### Setting the minimum optical phonon frequency of Si (P6_3/mmc) through the strain along [0001] under uniaxial stress

The task was to find, by calculation with modified Tersoff in LAMMPS 22 Jul 2025, the strain along [0001] under uniaxial stress at which Si (P6_3/mmc) has a minimum optical phonon frequency of 195.08 cm⁻¹ within 1.00 cm⁻¹. Keep in mind that we can run it at 0, +0.8, +1.6 and +2.4 %, and at no other setting.

The first run, at 0 %, gave 192.61 cm⁻¹. Next comes +1.6 %, with a result of 203.09 cm⁻¹. The reason for this choice is that the first run, at an end of the available settings, gave a value that was too low, which leaves only one side open. Between 0 % and +1.6 % the result passes the target, so +0.8 % was next. It came out at 198.42 cm⁻¹. Neither 0 % nor +0.8 % gives a result within the tolerance, although they are neighbouring settings and 195.08 cm⁻¹ lies between their results. Of the two, 0 % comes closest, at 192.61 cm⁻¹. Drawing a straight line between the two results puts the target at about +0.34 %.